Crystals that contain titanium: picking a crystal with the desired formation energy

Among 9 crystals that contain titanium, I looked for one with a formation energy of −2.19 eV/atom to within 0.09 eV/atom, running PBEsol in SIESTA 5.4.2 on one candidate after the other. Earlier calculations give the mean nearest-neighbour distance for every candidate, listed below.

```
candidate,structure,mean nearest-neighbour distance (Å)
LaTiTaNbO8,P2,1.98
TiZnPt2,Heusler,2.67
TiTa2NbC4,C2/m,2.19
TiNiSi4,Amm2,2.46
TiSi,Cmcm,2.46
ZrTi3N4,Cmmm,2.13
Ti3VSi2Ge2,Pmmm,2.57
ZrTiPb2O6,Pmm2,2.05
HfTi2NbSi8,Pm,2.52
```

The choice follows a trend seen in earlier results for crystals that contain titanium: those with a larger mean nearest-neighbour distance mostly have a higher formation energy as well.

For ZrTiPb2O6, the first candidate, the result is −2.62 eV/atom. The result is below the target, so I moved to a crystal with a larger mean nearest-neighbour distance, namely TiTa2NbC4 at 2.19 Å. It gives −0.81 eV/atom. A linear estimate from the last two points places the target near a mean nearest-neighbour distance of 2.08 Å. The nearest candidate left is ZrTi3N4 (2.13 Å), which gives −2.17 eV/atom. That matches the target within the tolerance, so the search stops with this crystal.